Which of 13 crystals that contain indium has a minimum direct gap of 2.146 eV, within 0.090 eV? We calculate the minimum direct gap one candidate at a time with rSCAN in GPAW 26.7.0. All calculations start from structures relaxed earlier with PBEsol.

For every candidate, the mean atomic mass is already known and listed here.

```
candidate           mean atomic mass (u)
AlInSbP (Pmm2)                     73.63
InAlSb2 (P-4m2)                    96.33
In2S3 (R-3c)                       65.16
YAl2InO6 (R32)                     35.37
LaScAlInO6 (I-4)                   42.17
GaInSbAs (P3m1)                    95.31
Al2InAsP2 (I-4m2)                  50.94
Y2GaInO6 (R3)                      45.83
GaInCdO4 (R3m)                     51.56
Al2Ga3InP6 (P-4m2)                 46.98
ScGa2InO6 (P-3m1)                  39.52
InTlSe2 (I4/mcm)                  119.29
YGa2InO6 (P-3m1)                   43.92
```

Among crystals that contain indium, a higher mean atomic mass has mostly gone with a smaller minimum direct gap in earlier results, which helps us decide what to try. The search begins with LaScAlInO6, which gives 2.442 eV. We need to come down, so we try a higher mean atomic mass: Al2InAsP2 at 50.94 u, which gives 2.108 eV. That meets the target of 2.146 eV, and this crystal is the one we were after.